We wish to determine the share of Sn replaced by Ge for which Sn3N4 (I-43d) has an estimated Vickers hardness of 10.2 GPa, allowing a tolerance of 0.4 GPa. Each trial is a calculation with MACE-MPA-0, carried out in MACE. The search is restricted to the settings at which runs can be performed, namely 0, 66.7, 83.3 and 100 %.

We begin at 100 %, which yields 13.6 GPa. The first run was made at the extreme setting, and the value obtained is too high. Only settings on one side remain, so 66.7 % is taken next. It gives 9.9 GPa. This agrees with the target within the tolerance, and the search concludes.